This section seeks, among 12 films with (100) faces, a crystal whose ionisation energy equals 4.3 eV to within 0.1 eV, with each candidate calculated in turn using PBEsol as implemented in VASP 6.6.1. The crystal structures used in these calculations had previously been relaxed with PBE. The band gap of each candidate, known from earlier calculations, is listed in the following table.

| candidate | crystal structure | film | band gap (eV) |
|---|---|---|---|
| HfTiO4(100) | Pmn2_1 | 3.9 Å | 4.2 |
| CdSn2O3(100) | C2/m | 13.7 Å | 1.2 |
| Cd3Te2S(100) | I-4m2 | 9.1 Å | 1.1 |
| YAl3N4(100) | C2/m | 19.8 Å | 1.1 |
| LiBeAs(100) | P4/nmm | 9.4 Å | 1.0 |
| B2Te5(100) | I4/m | 16.0 Å | 0.6 |
| BaZrS3(100) | Pnma | 10.8 Å | 1.0 |
| ZrO2(100) | P4_2/nmc | 3.6 Å | 3.6 |
| Mg2Ti3O8(100) | C2/m | 4.9 Å | 2.8 |
| ZrTiO4(100) | C2/m | 5.1 Å | 2.2 |
| La4Se3N2(100) | Pnnm | 14.4 Å | 0.6 |
| ScAlO3(100) | C2/m | 12.5 Å | 4.1 |

For films with (100) faces, earlier results indicate that a larger band gap mostly comes with a higher ionisation energy. This relation is used to direct the search.

1. The search opens with Mg2Ti3O8(100), for which the ionisation energy comes to 5.4 eV.
2. With the value too high, the next choice is CdSn2O3(100), which has a smaller band gap of 1.2 eV and gives 4.3 eV.

With this result, the crystal in question is identified as the one that was sought, after two runs in total.